For AlBAsN (P-6m2), the lattice parameter a depends on the pressure. We look for the setting that gives 3.218 Å, within 0.001 Å, using LDA in GPAW. Only a fixed set of settings can be run: 0, 1.5, 3 and 4.5 GPa.

Our first run is at 0 GPa. It yields 3.231 Å. Here the result is too high. Since pressure usually shortens the lattice parameters, we can tell where to look rather than guess. The next run uses 1.5 GPa, and it yields 3.224 Å. A straight line through the last two runs reaches the target at about 2.8 GPa. The nearest available setting is 3 GPa, which gives 3.218 Å. The run at 3 GPa gives 3.218 Å, which is close enough to 3.218 Å. The search ends after three runs.

For reference, all of these runs are collected in the table that follows. They appear in the order in which they were carried out.

```
pressure (GPa)	a (Å)
0	3.231
1.5	3.224
3	3.218
```